The question is which of 9 crystals of four elements has an effective electron mass of 0.16 mₑ, within 0.01 mₑ. The effective electron mass is calculated for one candidate at a time with LDA in GPAW 26.7.0 with local orbitals. Structural relaxation had been performed separately, with r2SCAN+rVV10, before the values reported here were computed. Values of the band gap from earlier calculations are available for all candidates and are collected below.

<table>
<tr><th>candidate</th><th>band gap (eV)</th></tr>
<tr><td>GeAs4Te6S (P-3m1)</td><td>0.4</td></tr>
<tr><td>Ge3SnTeSe3 (Pm)</td><td>0.5</td></tr>
<tr><td>ScGe2SbTe5 (P3m1)</td><td>0.4</td></tr>
<tr><td>SnPbSeS (Amm2)</td><td>0.5</td></tr>
<tr><td>Pb8Te3Se4S (Pm)</td><td>0.3</td></tr>
<tr><td>Pb4TeSe2S (Pm)</td><td>0.4</td></tr>
<tr><td>GeBi4Te6S (P-3m1)</td><td>0.4</td></tr>
<tr><td>Ge4Te2SeS (Pm)</td><td>0.3</td></tr>
<tr><td>Ge4TeSe2S (Pm)</td><td>0.7</td></tr>
</table>

The choice of the next candidate is guided by earlier results for crystals of four elements, in which a larger band gap is mostly accompanied by a larger effective electron mass.

1. The first candidate is SnPbSeS, with a calculated effective electron mass of 0.21 mₑ.
2. As the value is too high, a candidate with a smaller band gap is selected, namely GeAs4Te6S, with 0.4 eV. Its result is 0.15 mₑ.

This satisfies the tolerance, so the crystal is the one sought. The search required two runs in total.